### Looking through crystals of space group P-6m2 for a crystal of the right density of states near the Fermi level

Among 9 crystals of space group P-6m2, the goal is a density of states near the Fermi level of 0.60 states/eV per atom, within 0.03 states/eV per atom. Candidates are calculated individually with r2SCAN+D3(BJ) using GPAW. The table below lists the mean atomic mass of each candidate, which is known in advance.

<table>
<tr><th>candidate</th><th>mean atomic mass (u)</th></tr>
<tr><td>NbTlTe2Se2</td><td>118.4</td></tr>
<tr><td>NbInTe2Se2</td><td>103.5</td></tr>
<tr><td>ReMoTe2S2</td><td>100.2</td></tr>
<tr><td>NbAlTe2Se2</td><td>88.8</td></tr>
<tr><td>TiMoS4</td><td>45.3</td></tr>
<tr><td>NbGaTe2Se2</td><td>96.0</td></tr>
<tr><td>TaSnS4</td><td>71.3</td></tr>
<tr><td>YTaSe4</td><td>97.6</td></tr>
<tr><td>ZnAl2GeO6</td><td>28.8</td></tr>
</table>

In crystals of space group P-6m2, the mean atomic mass and density of states near the Fermi level have tended to move together in earlier results: a higher mean atomic mass mostly means a higher density of states near the Fermi level. That guides the search.

The first candidate is YTaSe4, with a density of states near the Fermi level of 1.08 states/eV per atom. Since the result is too high, I moved to a crystal with a lower mean atomic mass, namely TaSnS4 (71.3 u), which gives 0.47 states/eV per atom. Too low, so the next choice is NbAlTe2Se2, whose mean atomic mass is higher at 88.8 u. The result is 1.07 states/eV per atom. To sum up the three runs: the results and the search rule point to a mean atomic mass somewhere between 71.3 u and 88.8 u for the crystal we want. Looking through the candidates not yet tried, none has a mean atomic mass in that interval. The best result so far remains 0.47 states/eV per atom, for TaSnS4.